Goal: find the pressure at which the mean nearest-neighbour distance of HfTiO4 (I-4m2) is 1.9776 Å, give or take 0.0020 Å. The calculations are done with PET-OMAD-S in UPET. Runs can only be done at the following settings: 0, 3, 6 and 12 GPa.

At 6 GPa, the first calculation gives 1.9589 Å.

We know that pressure usually brings the atoms closer together. With the current value too low, that points toward 0 GPa, which comes out at 1.9778 Å. The target of 1.9776 Å is met within the tolerance, and the search ends here.